# Finding the shear strain between [010] and [001] at which ZrHf4S10 (C2/m) reaches a target mean nearest-neighbour distance

The aim was to find the shear strain between [010] and [001] that brings the mean nearest-neighbour distance of ZrHf4S10 (C2/m) to 2.521 Å, within a tolerance of 0.001 Å, on the basis of r2SCAN+D3(BJ) calculations carried out in VASP. Runs can be carried out only at 0, +1.5, +3 and +4.5 %, with no intermediate settings.

We began at 0 %, which yields 2.535 Å. With the first run placed at one end of the range of settings and its result too high, all remaining candidates lie on a single side. Among them, +1.5 % comes next, and it gives 2.531 Å.

A straight line through the last two runs reaches the target at about +5.3 %. The nearest available setting is +4.5 %, which gives 2.521 Å. This value is within the tolerance, so the search ends after three runs.